Which of 9 crystals of space group R3m has a minimum direct gap of 2.49 eV, within 0.07 eV? The minimum direct gap is calculated for one candidate at a time with optB88-vdW in CP2K. Structure relaxation was done separately, with PBE+D3(BJ), before these calculations. The mean atomic mass of each candidate is already known and is listed below.

```
candidate	mean atomic mass (u)
Ga2TeSe	87
In2SeS	85
BiSb3Te3Se3	119
MgCdTe2	98
WS2	83
WSeS	98
MoSeS	69
BiSbTe2Se	133
Al2SeS	41
```

In earlier results for crystals of space group R3m, the minimum direct gap is mostly smaller when the mean atomic mass is higher. This is used to choose the next candidate. The search starts with In2SeS, which gives 0.39 eV. To bring the value up, Al2SeS is taken next, with a lower mean atomic mass of 41 u. It gives 2.50 eV. This is the crystal sought, and the search ends.